### Finding a crystal with a target refractive index at 589 nm among crystals of four elements

The task is to pick out, from 11 crystals of four elements, one that has a refractive index at 589 nm of 3.821 within 0.070. We calculate the refractive index at 589 nm for a single candidate at a time with TASK, run in VASP. The geometry of each crystal was taken from a previous relaxation, which used r2SCAN as its method. For each candidate we also know the minimum direct gap from previous calculations. These values are collected in the following table.

| candidate | minimum direct gap (eV) |
|---|---|
| AlGa4In3P8 (Pm) | 1.842 |
| CuSiAsS (R3m) | 1.145 |
| LuScC3N6 (Cm) | 3.298 |
| La2AlInO6 (R-3) | 5.889 |
| AlGa4In3Sb8 (Pm) | 0.185 |
| CuSiBiS (R3m) | 1.155 |
| YScC3N6 (Cm) | 3.289 |
| Ba2HfTiO6 (P4/mmm) | 2.842 |
| Mg2Zn3TeS4 (R3m) | 1.657 |
| ZnCu2GeS4 (I-4) | 1.500 |
| La2AlGaO6 (R-3) | 5.666 |

To choose among the candidates, we rely on earlier results for crystals of four elements. In those, a larger minimum direct gap has mostly been accompanied by a lower refractive index at 589 nm.

A first calculation for LuScC3N6 gives 2.212.

To bring the value up toward the target, we pick a crystal with a smaller minimum direct gap, namely CuSiAsS with 1.145 eV. It yields 3.288.

This is too low, so we next try a crystal with a smaller minimum direct gap: AlGa4In3Sb8, whose minimum direct gap is 0.185 eV. It gives 3.784.

So this is the crystal we were looking for, with a result close enough to 3.821. The search took three runs.